Which strain along [001] under uniaxial stress gives YPtBi (half-Heusler) the wanted density

To find the strain along [001] under uniaxial stress that gives YPtBi (half-Heusler) a density of 11.18 g/cm³ within 0.01 g/cm³, I ran PBEsol calculations in VASP 6.6.1. Runs are possible only at -0.8, 0, +0.8 and +1.6 %.

The first run, at 0 %, gives 11.14 g/cm³. The value so far is too low. Since stretching a crystal usually lowers its density, the next run was -0.8 %, which gave 11.18 g/cm³. This lies within the tolerance of the target, which ends the search.